Among 15 crystals of space group P4/mmm, we look for one with a maximum zone-centre phonon frequency without LO shift of 275.6 cm⁻¹ within 20.0 cm⁻¹. The maximum zone-centre phonon frequency without LO shift is calculated for one candidate at a time with PBEsol in Quantum ESPRESSO. For each candidate, the volume per atom has been calculated before. These values are summarised in the table that follows.

\begin{tabular}{lr}
\hline
candidate & volume per atom (Å³) \\
\hline
Cs2BrCl & 35.9 \\
HfWCN & 10.9 \\
NbMoN2 & 10.2 \\
NbRh & 15.3 \\
SrCa & 46.0 \\
TiNbCN & 10.2 \\
NaAgF2 & 14.0 \\
TiMo3 & 15.2 \\
KN3 & 17.0 \\
ScTiN2 & 10.1 \\
K2NiCl4 & 27.6 \\
Ba6SbPN2 & 31.3 \\
MgNbC2 & 11.1 \\
CsBr2F & 32.4 \\
Zr2ZnPd & 17.9 \\
\hline
\end{tabular}

Earlier results are available for crystals of space group P4/mmm. They show that the maximum zone-centre phonon frequency without LO shift mostly falls as the volume per atom rises, so a larger volume per atom points to a lower maximum zone-centre phonon frequency without LO shift. This guides the selection.

Candidate 1 is KN3. Its maximum zone-centre phonon frequency without LO shift is 2169.1 cm⁻¹. The result is above the target. A larger volume per atom is chosen next: SrCa, with 46.0 Å³, which gives 141.9 cm⁻¹. This result is too low, so the next candidate should have a smaller volume per atom. It is Cs2BrCl, with a volume per atom of 35.9 Å³, and gives 94.0 cm⁻¹. The rule of thumb fails for Cs2BrCl, whose result moved away from the target. The volume per atom does not account for everything. Since the value is too low, Ba6SbPN2 is taken next for its smaller volume per atom of 31.3 Å³. The result is 350.9 cm⁻¹. A linear estimate from the last two results places the target near a volume per atom of 32.6 Å³. The closest remaining candidate is CsBr2F, at 32.4 Å³, which gives 275.3 cm⁻¹. The result agrees with the target of 275.6 cm⁻¹ within the tolerance. This crystal is the one looked for.